Biaxial strain in the (0001) plane as a handle on the density of ReWMo2Se8 (P-6m2)

The goal is a density of 8.58 g/cm³, within 0.02 g/cm³, for ReWMo2Se8 (P-6m2). The setting to adjust is the biaxial strain in the (0001) plane, and each run uses PBE+D3(BJ) in GPAW 26.7.0. Keep in mind that calculations are possible at -1, 0, +1 and +2 % only.

A first calculation at 0 % yields 8.46 g/cm³. So far the result is too low, and it is known that stretching a crystal usually lowers its density. The search therefore continues with −1 % and obtains 8.58 g/cm³. With this, the result is within the tolerance and we stop after two runs.